### Locating the biaxial strain in the (010) plane at which TiSi (Cmmm) reaches a set minimum optical phonon frequency

Using VASP 6.6.1 with PBEsol, we vary the biaxial strain in the (010) plane for TiSi (Cmmm) until its minimum optical phonon frequency comes to 167 cm⁻¹, within 3 cm⁻¹. Calculations can be done at 0, +1.5, +3 and +4.5 % only, which sets the resolution of the answer.

The first run, at 0 %, gives 152 cm⁻¹.

Run one was made at the edge of the available settings. Its value was too low, which leaves settings on one side only. Setting +1.5 % comes next and gives 167 cm⁻¹. This is within the tolerance, so the search stops here.